# Searching among crystals that contain potassium for a set value of minimum direct gap

The question is which of 15 crystals that contain potassium has a minimum direct gap of 4.32 eV, within 0.20 eV. The minimum direct gap is calculated one candidate at a time with HSE06@PBE in GPAW. Before these calculations, all structures had been relaxed with PBE. For every candidate, the mean atomic mass is known in advance. It is listed below.

```
candidate  structure  mean atomic mass (u)
KLuTeSe         Pmm2                105.16
KGe2BiP4         I-4                 64.65
KNa2SbI6        P4/m                 96.82
K2TaNbO6        P4mm                 44.80
K2CO3       P6_3/mmc                 23.03
K2NbBiO6       Fm-3m                 47.61
K2PbAs2         Ibam                 87.05
KNaTe2H2          Pm                 53.22
KNaH2Se2          Pm                 37.01
RbKMg2F6       Fm-3m                 28.72
K3Ta2NbO9      P-3m1                 47.74
K2PtF6         P-3m1                 43.03
K6CdCl8        Fm-3m                 42.04
K4LiGaF8        C2/m                 27.50
KNa2Se3         Amm2                 53.67
```

Within crystals that contain potassium, the mean atomic masses and minimum direct gaps from earlier results mostly move in opposite directions. A higher mean atomic mass thus points to a smaller minimum direct gap. This guides which candidate is tried next.

The calculation for K6CdCl8 comes first. It yields 5.38 eV. The value is above the target. The next candidate needs a higher mean atomic mass. KNaTe2H2 has 53.22 u and gives 2.91 eV. From a linear estimate through the last two points, the target lies at a mean atomic mass of about 46.84 u. K2NbBiO6, at 47.61 u, comes closest and returns 1.84 eV. The result for K2NbBiO6 runs against the rule. Clearly mean atomic mass is not the only factor. As the result is too low, we proceed to K2PtF6, whose mean atomic mass of 43.03 u is lower. The calculation gives 4.68 eV. The result exceeds the target. So we choose K2TaNbO6, whose mean atomic mass is higher at 44.80 u. Its result is 4.28 eV. This crystal fulfils the target of 4.32 eV. The search is complete.